The aim is to find the biaxial strain in the (0001) plane that gives La2Te2S (R-3m) a density of 5.575 g/cm³, within 0.020 g/cm³. This is worked out with a series of calculations using MACE-MPA-0+D3(BJ) in MACE. Only -3, -1.5, 0, +1.5 and +3 % are available as settings for the runs.

A first calculation at 0 % yields 5.430 g/cm³. The value so far is too low. Since stretching a crystal usually lowers its density, the next setting to try is -3 %, which gives 5.607 g/cm³. With the target caught between -3 % and 0 %, -1.5 % is the natural next step. It gives 5.516 g/cm³. The search ends without a match. Settings -3 % and -1.5 % sit next to each other and bracket the target of 5.575 g/cm³, but both results miss it by more than the tolerance. Of the two, -3 % comes closer, with 5.607 g/cm³. Drawing a straight line between them puts the target at roughly -2.5 %.